### Which strain along [100] under uniaxial stress gives SiO2 (I4_1/amd) the band gap we want

Goal: find the strain along [100] under uniaxial stress at which the band gap of SiO2 (I4_1/amd) is 5.795 eV, give or take 0.008 eV. The calculations are done with LDA (VWN) in FLEUR. We relaxed the structures with PBE first and then ran the calculations on them. The available settings are -2.4, -1.6, -0.8 and 0 %, and no others can be run.

Starting at 0 %, we get 5.740 eV.
With the first run at one end of the range and its value too low, the remaining choices all lie on one side. Running −0.8 % gives 5.799 eV.
The target of 5.795 eV is met within the tolerance, and the search ends here.